# Screening crystals that contain gallium for a given minimum optical phonon frequency

We search 8 crystals that contain gallium for a minimum optical phonon frequency of 47 cm⁻¹, within 6 cm⁻¹. Each candidate is calculated in turn with PW91 in VASP. The mean atomic mass of each candidate is already known. The table lists it.

```
candidate   structure  mean atomic mass (u)
GaN          wurtzite                    42
AlGaSbAs         P3m1                    73
GaAs         wurtzite                    72
SrLi3GaTe4      P-43m                    77
GaFe3           Fm-3m                    59
Li3GaPbTe4      P-43m                    90
ScAl2GaN4       P-42m                    28
Ga3W           I4/mmm                    98
```

For crystals that contain gallium, a higher mean atomic mass mostly goes with a lower minimum optical phonon frequency. The search uses this trend to pick candidates.

We start with GaAs. The calculated minimum optical phonon frequency is 56 cm⁻¹. This lies above the target. We therefore try AlGaSbAs, whose mean atomic mass is higher, at 73 u. Its result is 49 cm⁻¹. The crystal matches the target within the tolerance. The search ends.